To find the pressure that gives Sr2IrS2O2 (I4/mmm) a maximum atomic spin moment of 0.51 μB (within 0.01 μB), we ran a series of PBE calculations in CP2K. Only the settings 0, 2.5, 5 and 7.5 GPa can be used here, so any value in between has to be judged from these runs.

The first run, at 2.5 GPa, gives 0.56 μB. That is too high, and a single run does not tell us which way to move. A second run at 7.5 GPa gives 0.43 μB. A linear estimate from the last two runs puts the target near 4.4 GPa. We run at 5 GPa, the closest available setting, and get 0.51 μB. That result is close enough to the target, and the search ends.

The runs described above are listed here in the order in which they were carried out.

```
pressure (GPa)  max. spin moment of an atom (μB)
2.5                                         0.56
7.5                                         0.43
5                                           0.51
```